### Setting the minimum direct gap of BNO2 (single layer) through the strain along the line at right angles to a shortest lattice vector under uniaxial stress

At which strain along the line at right angles to a shortest lattice vector under uniaxial stress does the minimum direct gap of BNO2 (single layer) come to 1.70 eV, within 0.01 eV? I answered this with calculations using GLLB-SC in GPAW 26.7.0. All calculations used structures that had previously been relaxed with PBEsol. Only -1, -0.5, 0, +0.5 and +1 % can be used as settings.

I started at 0 %, which gives 1.77 eV. Because the result is too high and a single point gives no direction, the next run was at -1 %. It yields 1.70 eV. The value is within the tolerance, so the search was complete after two runs.